# Screening crystals that contain beryllium for a target value of the band gap

From 9 crystals that contain beryllium, a crystal is to be identified whose band gap is 1.161 eV, within 0.200 eV. The band gap is obtained one candidate at a time from LDA calculations in SIESTA. Before these calculations, the structures were relaxed with PBE. For each candidate, the already known mean atomic mass is listed below.

```
candidate           mean atomic mass (u)
Be4Si3GeAs4P4 (Cm)                  38.5
KBe2BCl2O3 (R32)                    20.8
CaBe2Ge2 (P4/nmm)                   40.7
BePdF6 (R-3)                        28.7
KBe2BH2O3 (R32)                     13.1
K4BeAsP (R3m)                       38.8
ZnBe2Al2Ni (Pm)                     32.7
ZnBeO2 (I-42d)                      26.6
Be2SiGeAs2P2 (P1)                   41.3
```

The choice is guided by earlier results for crystals that contain beryllium: where the mean atomic mass is higher, the band gap mostly takes a smaller value. For CaBe2Ge2, the first candidate, the calculation gives 0.000 eV. As the value falls short of the target, the next candidate should have a lower mean atomic mass. This is ZnBe2Al2Ni, at 32.7 u, which gives 0.000 eV. Since the value is too low, a candidate with a lower mean atomic mass is chosen, namely ZnBeO2 (26.6 u). The calculation gives 2.731 eV. The last two results suggest, by a linear estimate, a mean atomic mass of about 30.1 u. BePdF6 is closest among those left, at 28.7 u. It yields 1.224 eV. The result matches the target of 1.161 eV within the tolerance, so this crystal is the one looked for, found after four runs.